**Finding a target elastic constant C13 among crystals of space group P-3m1**

Here we have 10 crystals of space group P-3m1. We want one whose elastic constant C13 is 114.24 GPa, give or take 7.00 GPa. The runs use SevenNet-0 in SevenNet, one candidate at a time. Earlier calculations give the volume per atom of each candidate. The table below lists them.

```
candidate   volume per atom (Å³)
TaNb2C3                    11.38
Sr3Hf2TaO9                 13.96
Ba3CdSb2O9                 15.03
Ti4Cr2CN                   12.49
Au5PdSn6                   23.38
Ti2NbN3                    10.13
ZnPtSi2                    16.99
Ti4V2CN                    13.35
ScGaAu2Se4                 26.22
Hf2MoN3                    11.21
```

Earlier results hold a useful hint for crystals of space group P-3m1. Those with a larger volume per atom tend to have a lower elastic constant C13. So the volume per atom guides the search. We start with ZnPtSi2. The result is 52.98 GPa. The value is below the target. Next comes Ti4Cr2CN, whose volume per atom is smaller at 12.49 Å³. The result is 116.16 GPa. This is the crystal we want. It took two runs to find it.